For In6Se5S (single layer), we search for the biaxial strain in its plane that gives a minimum direct gap of 2.028 eV, within 0.020 eV, using PBEsol as implemented in VASP 6.6.1. We compute this quantity only at -2.4, -1.2, 0, +1.2 and +2.4 %.

The first run, at +1.2 %, gives 1.548 eV.

A second run at -1.2 % gives 1.981 eV. It is needed because the first value is too low and one run does not show which way to move.

We continue in the same direction to -2.4 %, because the last step did not go far enough, and obtain 2.037 eV.

This result lies within the tolerance, and the search ends.